Here I determine the pressure at which FeNiBP (Pm) reaches a lattice parameter a of 4.0785 Å, within 0.0010 Å, by calculation with PBEsol in VASP. Only the following settings can be computed: 0, 2, 4, 6 and 8 GPa.

My first calculation is at 0 GPa, and the result is 4.0910 Å. With the value too high, I use the fact that pressure usually shortens the lattice parameters and pick 2 GPa next. This gives 4.0844 Å.

I draw a straight line through the last two results. It meets the target near 3.8 GPa, so I run at 4 GPa, the closest setting, and get 4.0778 Å. This satisfies the tolerance, so no further run is needed.